Finding the thickness of a hydrogen-capped film with (111) faces that gives Sn (diamond) the wanted band gap

For Sn (diamond), we search for the thickness of a hydrogen-capped film with (111) faces that gives a band gap of 0.315 eV, within 0.030 eV. Each run uses r2SCAN in GPAW. The workflow accepts only 3.8, 7.6, 11.3 and 15.1 Å as settings, so the answer has to come from this list.

We begin with 3.8 Å, which gives 0.888 eV. Our first run sits at an extreme setting, and its value comes out too high. Only settings on one side remain, so we try 11.3 Å next, which gives 0.326 eV. That is within the tolerance, so no further runs are needed.